### Target mean nearest-neighbour distance of RbAsF6 (R-3): scan over pressure

Calculations with PBE in VASP were run for RbAsF6 (R-3) to find the pressure giving a mean nearest-neighbour distance of 1.924 Å, within 0.001 Å. Runs were limited to 0, 3, 6 and 12 GPa, and the answer was sought among these settings only.

Starting at 0 GPa, the calculation returned 1.926 Å. The result was too high, and it is known that pressure usually brings the atoms closer together. The search therefore moved to 6 GPa, which gave 1.909 Å. The results at 0 GPa and 6 GPa bracketed the target. A run at 3 GPa, in between, gave 1.924 Å. This was within the tolerance, and the search ended there.